Tuning the change in volume per atom of TaSbO5 (I4mm) by pressure

To determine the pressure that gives TaSbO5 (I4mm) a change in volume per atom of -3.5 % (within 0.6 %), I performed calculations with PET-MAD-S 1.6 in UPET. The available data are limited to the settings 5, 10, 15 and 20 GPa.

A first calculation at 15 GPa yields -10.5 %. The value is below the target, and a single run does not show which way to go. A second calculation at 20 GPa gives -16.3 %. From the last two runs, a linear estimate puts the target at roughly 9.0 GPa. At 10 GPa, the nearest available setting, the result is -7.8 %. The straight line through the previous two results meets the target near 4.9 GPa. I chose 5 GPa as the closest setting and obtained -3.9 %. This meets the target of -3.5 % within the tolerance, which concludes the search.